The target is a volume per atom of 11.84 Å³ for ZnCdW2O8 (P2), with a tolerance of 0.01 Å³. The setting varied is biaxial strain in the (100) plane, and each point is calculated with PET-MAD-S 1.6 in UPET 0.3.1. Only -0.8, 0, +0.8 and +1.6 % can be used as settings for the runs.

We start at 0 % and obtain 11.75 Å³. Because stretching a crystal usually gives it more volume, a value that is too low points to +0.8 % as the next setting. That run gives 11.84 Å³. This meets the target within the tolerance, which ends the search.